In this example we had 13 crystals of three elements and wanted to find one with an elastic constant C11 of 435 GPa, within 10 GPa. We calculated the elastic constant C11 with MACE-MPA-0 in MACE, one candidate at a time. For each candidate, the mean nearest-neighbour distance was available from earlier calculations, and we gathered these values into the table below.

| candidate | mean nearest-neighbour distance (Å) |
|---|---|
| CaZnO2 (R3m) | 2.0654 |
| AlCu2Ag (P4mm) | 2.5816 |
| ZrNbO4 (P-4m2) | 2.0695 |
| SiGeO4 (P-42_1m) | 1.8001 |
| Mg3ZnO4 (R-3m) | 2.1280 |
| TaAl2Ni (Heusler) | 2.6431 |
| HfNb5N6 (P-31m) | 2.2388 |
| CdSnAs2 (I-42d) | 2.6652 |
| Al2SbP (P-4m2) | 2.4755 |
| Mg3Mn2Ni (P4/mmm) | 2.7552 |
| LaCd2Ge2 (P-3m1) | 2.8459 |
| VSiO4 (I4_1md) | 1.7989 |
| Al4AsP3 (R3m) | 2.3869 |

Our choice was guided by earlier results for crystals of three elements. In those, a larger mean nearest-neighbour distance had mostly come with a lower elastic constant C11.

The search started with LaCd2Ge2. The calculation gave 113 GPa. This was too low, so next we chose a crystal with a smaller mean nearest-neighbour distance: Mg3ZnO4, whose mean nearest-neighbour distance is 2.1280 Å. It gave 298 GPa. We were below the target. Following the rule of thumb, we tried VSiO4, whose mean nearest-neighbour distance of 1.7989 Å is smaller. The result was 442 GPa. Its result fell within the tolerance of the target, and we ended the search after three runs.